NiH (rock salt): share of Ni replaced by Co required for a given volume per atom

Calculations with PBEsol in VASP 6.6.1 are used to find the share of Ni replaced by Co at which the volume per atom of NiH (rock salt) equals 6.182 Å³ to within 0.005 Å³. Only 0, 25, 50, 75 and 100 % are available as settings for the runs.

Starting at 50 %, the result is 6.136 Å³. Since the value is too low and one run does not show the trend, the next run is at 75 %. Result: 6.102 Å³. The last two runs, joined by a straight line, point to roughly 16 %. Run at 25 %: 6.148 Å³. The last step went the right way but not far enough. The next run, at 0 %, gives 6.180 Å³. This is within tolerance of the target, and the search ends.